**Target maximum zone-centre phonon frequency without LO shift of KNbF6 (P4_2/mcm) by varying the biaxial strain in the (001) plane**

Question: which biaxial strain in the (001) plane gives KNbF6 (P4_2/mcm) a maximum zone-centre phonon frequency without LO shift of 651.2 cm⁻¹, to within 0.5 cm⁻¹? Runs with Quantum ESPRESSO at the PBE level settle it. No setting other than -1, 0, +1 and +2 % can be run.

At 0 %, the starting value is 658.6 cm⁻¹.

Since the value is too high and one run leaves the direction open, we test -1 % and get 662.1 cm⁻¹.

From a straight line through the last two runs, the estimate is +2.1 %. The run at +2 %, nearest to it, gives 651.5 cm⁻¹.

That matches 651.2 cm⁻¹ within tolerance, so the search stops here, after three runs.